So, for GeSn2Pb3 (Imm2), we're looking for the biaxial strain in the (010) plane where the mean nearest-neighbour distance comes out at 2.840 Å, within 0.001 Å. Each run is a MACE-MPA-0 calculation in MACE. Our options for the calculation are 0, +1.5, +3 and +4.5 %. Any answer has to be one of these.

Starting with 0 %, the result is 2.814 Å.

We are too low at this point. The physics helps here: stretching a crystal usually moves its atoms apart. So we move to +1.5 %, and that gives 2.826 Å.

Drawing a straight line through these two points, the target falls at roughly +3.2 %. We go to +3 %, the closest setting we can use, and get 2.832 Å.

A linear estimate from the last two runs points to about +5.0 %. Taking the nearest available setting, +4.5 %, we get 2.840 Å.

Close enough to 2.840 Å, and the search ends after four runs.